### Which of the crystals of four elements has the wanted effective hole mass

Which of 9 crystals of four elements has an effective hole mass of 2.574 mₑ, within 0.050 mₑ? To find out, I calculated the effective hole mass for one candidate at a time. I used r2SCAN in VASP. The structures used here come from an earlier relaxation with PBEsol. The table below lists the minimum direct gap of each candidate. These values come from earlier calculations.

| candidate | minimum direct gap (eV) |
|---|---|
| NaInW2O8 (P2) | 3.49 |
| K2LiBiCl6 (P4/mmm) | 1.88 |
| Cs2Sn2I3Cl3 (P-4m2) | 0.43 |
| Cs2TiCu2Se4 (P4_2/mcm) | 1.82 |
| SiGe2SnO8 (P2/m) | 2.47 |
| Si2GeSnO8 (Pm) | 3.03 |
| AlGa2InSb4 (Cm) | 0.41 |
| Zn2Ga2CdO6 (R3m) | 0.70 |
| YSc2In2N5 (R3m) | 2.15 |

Among crystals of four elements, a larger minimum direct gap mostly goes with a larger effective hole mass. This is known from earlier results. It helps us choose the next candidate. I started with AlGa2InSb4. The calculation gives 0.096 mₑ. The result falls short of the target. The next crystal needs a larger minimum direct gap. NaInW2O8 fits this with 3.49 eV. Its result is 2.540 mₑ. The target of 2.574 mₑ is met within the tolerance. The search over crystals took two runs.